**Screening crystals of space group I4/mmm for a target density**

Suppose a density of 7.5 g/cm³ is required, within 0.2 g/cm³. Which of 13 crystals of space group I4/mmm provides it? We calculate candidates one at a time, using VASP 6.6.1 with r2SCAN.

Already available for each candidate is its mean atomic mass, as listed here.

```
candidate	mean atomic mass (u)
TaBe12	22
K2MgCl4	35
Sr2RuO4	49
V2Pb3O7	70
Ba3PtO4	84
Ta3Cu4	114
BaRh2As2	99
Ba2PtF6	65
LiCu2Sb2	76
YC2	38
Na2HgO2	56
Sr2MoO4	48
Zr2Ti3N5	40
```

Since earlier results for crystals of space group I4/mmm show that a higher mean atomic mass mostly comes with a higher density, the mean atomic mass serves as a guide. Starting with YC2, the calculation gives a density of 4.5 g/cm³. To bring the value up, the next candidate has a higher mean atomic mass: Ba2PtF6 (65 u). It returns 6.7 g/cm³. Next, a linear estimate gives a mean atomic mass of about 75 u, and LiCu2Sb2, with 76 u, is the closest candidate left. It gives 6.0 g/cm³. Here the rule of thumb fails: LiCu2Sb2 lies further from the target, so more than mean atomic mass matters. The search proceeds. As the value falls short of the target, the next candidate should have a higher mean atomic mass. This is Ba3PtO4, at 84 u, which gives 7.6 g/cm³. This is the crystal we were looking for, so the search ends.